Calculations with r2SCAN+rVV10 in the unnamed code were made, one candidate at a time, to find which of 10 crystals of three elements had a minimum direct gap of 1.2 eV within 0.2 eV.

For each candidate the volume per atom was known from earlier calculations, as listed in the following table.

| candidate | volume per atom (Å³) |
|---|---|
| ScAl3C3 (P6_3/mmc) | 11.5 |
| SrTiO3 (I4/mcm) | 11.8 |
| ScPO4 (I4_1/amd) | 10.4 |
| YPO4 (I4_1/amd) | 11.9 |
| CdSiAs2 (I-42d) | 23.7 |
| ScGa3C3 (P6_3/mmc) | 12.0 |
| SiGe2C3 (P3m1) | 11.3 |
| Pb2SeS (P4/mmm) | 27.6 |
| GaIn6P7 (R3) | 24.6 |
| MgSn3O4 (Amm2) | 17.1 |

The choice was guided by earlier results for crystals of three elements, in which a larger volume per atom mostly went with a smaller minimum direct gap.

First, SiGe2C3 was calculated: 3.6 eV. This was too high, so a crystal with a larger volume per atom came next: MgSn3O4, whose volume per atom was 17.1 Å³. It gave 2.5 eV. A straight line through the last two results put the target at a volume per atom of about 24.0 Å³. Of the candidates left, CdSiAs2 came nearest, at 23.7 Å³, and gave 1.1 eV. The crystal sought had been found, after three runs.